**InSe (single layer): the strain along the line at right angles to a shortest lattice vector under uniaxial stress required for a given band gap**

For InSe (single layer), the strain along the line at right angles to a shortest lattice vector under uniaxial stress was sought at which the band gap equals 1.26 eV, within 0.01 eV. The answer was obtained from PBE calculations in ABINIT 10.8.3. The settings at which runs are possible are limited to -1.6, -0.8, 0, +0.8 and +1.6 %.

At 0 %, the first run gave 1.36 eV. Too high a value was obtained, and one run does not show which way to go. A second run at -1.6 % gave 1.45 eV.

A straight line through the last two runs reaches the target at about +1.78 %. The nearest available setting, +1.6 %, was run next and gave 1.26 eV. With this result the target of 1.26 eV is reached within the tolerance, and the search was ended after three runs.

Below, each of the runs is listed in the order in which it was done.

```
strain (%),band gap (eV)
0,1.36
-1.6,1.45
1.6,1.26
```